This study searches 9 crystals of space group I4/mcm for a formation energy of -0.8883 eV/atom within 0.1000 eV/atom. Each candidate is evaluated in turn with LDA as implemented in CP2K 2026.2.

For each candidate, the mean nearest-neighbour distance is already available from earlier calculations and is reported below.

| candidate | mean nearest-neighbour distance (Å) |
|---|---|
| YAlO3 | 1.940 |
| LaAlO3 | 2.010 |
| Al2Cu | 2.487 |
| InTe | 2.983 |
| KInSe2 | 2.795 |
| SnSe2 | 2.626 |
| InTlSe2 | 2.796 |
| ScAlO3 | 1.885 |
| AlInO3 | 1.921 |

For crystals of space group I4/mcm, earlier data suggest that the formation energy is mostly higher where the mean nearest-neighbour distance is larger, which is used to direct the search.

For the first candidate, LaAlO3, the calculated formation energy is -3.6609 eV/atom.

As this falls short of the target, a crystal with a larger mean nearest-neighbour distance is chosen next: KInSe2, with 2.795 Å, which gives -0.9201 eV/atom.

As this matches the target within the tolerance, the crystal sought has been found and the search terminates.